Which of 13 films that contain indium reaches a band gap of 1.946 eV, within 0.080 eV? PBEsol calculations in the unnamed code test one candidate at a time.

Earlier calculations give the mean nearest-neighbour distance of each candidate:

```
candidate	crystal structure	film	mean nearest-neighbour distance (Å)
ScZnInO4(11-20)	R3m	8.5 Å	1.9854
LiIn2Ru(110)	Heusler	9.1 Å	2.7356
In2Ag(100)	I4/mcm	6.8 Å	2.8596
Al2In3As2P3(11-20)	R3m	4.1 Å	2.4065
In5As3N2(11-20)	R3m	7.9 Å	2.3164
InAu3BiSb(001)	P2_1/m	8.8 Å	2.7067
In2GeTe(110)	I-42d	9.0 Å	2.6844
In5As4P(100)	I-4	9.6 Å	2.6038
InSe(010)	Pnnm	16.6 Å	2.6872
Al5InPd6(110)	–	10 Å, In at the surface	2.5334
InBiSbAs(11-20)	R3m	4.1 Å	2.7529
InBP2(11-20)	R3m	3.6 Å	2.0357
In2S3(10-10)	R-3c	5.7 Å	2.4224
```

Among films that contain indium, those whose mean nearest-neighbour distance is larger have mostly shown a smaller band gap in earlier results. The search uses this as a guide.

InSe(010) comes first. Its band gap is 0.000 eV.

To go up, the next choice is ScZnInO4(11-20), whose mean nearest-neighbour distance of 1.9854 Å is smaller. It gives 1.890 eV.

This is the crystal that was wanted, and the search ends.